For YTaO4 (P-4m2), we search for the pressure that brings the density to 8.32 g/cm³. A result within 0.02 g/cm³ counts as a match. The method is PBE, and the program is the unnamed code. Only the following settings are possible for the runs: 0, 3, 6 and 9 GPa.

The first result, at 6 GPa, is 8.19 g/cm³.

The result was too low, so the setting had to change. From physics, pressure raises the density. This points to 9 GPa, which gave 8.31 g/cm³. This result is within the tolerance. The search took two runs in total.